Which share of Al replaced by In brings the Poisson's ratio of GaAlN2 (P3m1) to 0.284, within 0.002? Calculations with SevenNet-0+D3(BJ), done in SevenNet, settle this. Runs are possible only at 0, 33.3, 66.7 and 100 %.

The search starts at 0 %. The result is 0.281. Run 1 was at an end of the available range. The value was too low. The search continues on the one remaining side. Setting 33.3 % gives 0.289. The search ends without a match. The target 0.284 lies between the results for 0 % and 33.3 %. These are neighbouring settings. Both results miss the tolerance. Setting 0 % comes closest, at 0.281. Linear interpolation gives about 12 %.